To find the strain along [1-100] under uniaxial stress at which CdSnSb2 (R3m) has a Fermi velocity of 4.70 ×10⁵ m/s (within 0.01 ×10⁵ m/s), I ran a series of PBEsol calculations with VASP. The calculations can only be done at -0.75, 0, +0.75 and +1.5 %, not at values in between.

Starting at 0 %, the calculation yields 4.68 ×10⁵ m/s. That is too low, and since a single run does not show which way to go, a second run was made at +1.5 %, giving 4.56 ×10⁵ m/s. The last step went the wrong way, so the next run is on the other side, at -0.75 %, giving 4.70 ×10⁵ m/s. This is close enough to the target of 4.70 ×10⁵ m/s, and the search ends after three runs.